Which strain along [001] under uniaxial stress gives GaRu2P (P2_1) the volume per atom we want?

For GaRu2P (P2_1), the aim is a volume per atom of 13.369 Å³, within 0.007 Å³. The question is what strain along [001] under uniaxial stress gets there, and PBEsol calculations in VASP answer it. Not every setting is open to calculation. Runs can be carried out at -3, -2, -1 and 0 % only.

A first calculation is made at 0 %. It returns 13.455 Å³. It is well established that stretching a crystal usually gives it more volume. Given that the current value is too high, -2 % is the natural next choice, and it yields 13.382 Å³. Closer, but not close enough. Pushing on to -3 % gives 13.349 Å³. The two neighbouring settings -3 % and -2 % straddle the target of 13.369 Å³, but neither result is close enough to count. The smaller miss belongs to -2 %, with 13.382 Å³. Joining the two results with a straight line puts the target at about -2.4 %.